Finding the share of Cl replaced by Br that gives Mg2PCl (P-6m2) a chosen density

At which share of Cl replaced by Br does the density of Mg2PCl (P-6m2) come to 2.540 g/cm³, within 0.030 g/cm³? Calculations with PBEsol in VASP give the answer. Keep in mind that runs exist for 0, 33.3, 66.7 and 100 % only.

A first calculation at 33.3 % yields 2.342 g/cm³.
This value is too low. With only one run we cannot tell in which direction to move, so we try 66.7 % next and get 2.543 g/cm³.
This meets the target within the tolerance. In total the search took two runs.